This page records a search for the share of B replaced by Al that gives BP (zinc blende) a bulk modulus of 114.97 GPa, within 4.00 GPa. All runs were made with PBEsol in ABINIT 10.8.3. Runs can be performed at the following settings only: 0, 25, 50, 75 and 100 %.

First, 100 % is tried. This gives 86.71 GPa. Too low a value was returned by the first run, made at an extreme setting. This left settings on a single side, of which 75 % was taken next. It gave 99.96 GPa. Linear estimation from the last two runs points to about 47 %, so 50 % is used as the nearest setting. This yields 115.30 GPa. The result lies close enough to the target, and no further runs are needed. In total, three runs were made.

The runs described in this section are listed below in chronological order.

| share replaced (%) | bulk modulus (GPa) |
|---|---|
| 100 | 86.71 |
| 75 | 99.96 |
| 50 | 115.30 |